Finding the biaxial strain in the (010) plane that gives HC (Pbca) a target minimum direct gap

At which biaxial strain in the (010) plane does the minimum direct gap of HC (Pbca) come to 4.670 eV, within 0.005 eV? This was determined from r2SCAN+rVV10 calculations in the unnamed plane-wave code. Calculations can be carried out at 0, +0.75, +1.5 and +2.25 % only.

At 0 %, a value of 4.746 eV is obtained.

+1.5 % was taken next, giving 4.669 eV. This follows because the first run, made at an extreme setting, was too high, so only settings on one side were left.

The result is close enough to the target of 4.670 eV, and two runs were needed in total.